Selecting a candidate by band gap from crystals that contain hafnium

Question: which of 12 crystals that contain hafnium has a band gap of 2.076 eV, within 0.200 eV? The band gap is calculated for one candidate at a time with PW91 in SIESTA 5.4.2. Before these calculations, all structures were relaxed using PBE. Already available for all candidates is the mean atomic mass, shown below.

```
candidate   structure  mean atomic mass (u)
HfTiO4          P-4m2                    48
HfTiV2O8           P2                    38
ZrHfNb2O8        P2/m                    49
Zr3HfO8          Pmm2                    48
Hf4TiCN4          R3m                    83
HfNbC2          P-6m2                    74
HfB2O5         P2_1/c                    35
HfSnO4          P-4m2                    60
Hf3GeO8          P2/m                    61
Y4ZrHf3O14       R-3m                    55
CaHfAl2O6        Imm2                    37
NaScHf2O6       I-42m                    52
```

For crystals that contain hafnium, earlier results link a higher mean atomic mass to a smaller band gap in most cases. The choice of candidates follows that trend.

The first candidate is Y4ZrHf3O14, and its band gap comes out as 3.168 eV.

Too high. Moving to a higher mean atomic mass, the next candidate is Hf3GeO8 (61 u), which gives 2.215 eV.

That matches the target of 2.076 eV, and the search ends after two runs.